The question is at which strain along [100] under uniaxial stress the uniaxial stress of TiGeO4 (Pmmm) comes to 3.33 GPa to within 0.80 GPa. It is answered by calculations with PBE in VASP. Calculations can be carried out at the following settings only: -2, -1, +1 and +2 %.

Starting at +2 %, the calculation yields 7.12 GPa.

At this stage the result is too high, and more stretching needs more tensile stress. Setting −1 % is therefore run next. It gives −3.91 GPa.

A straight line through the last two runs reaches the target at about +1.0 %. The nearest available setting is +1 %, which gives 3.65 GPa.

This is within the tolerance, and the search ends.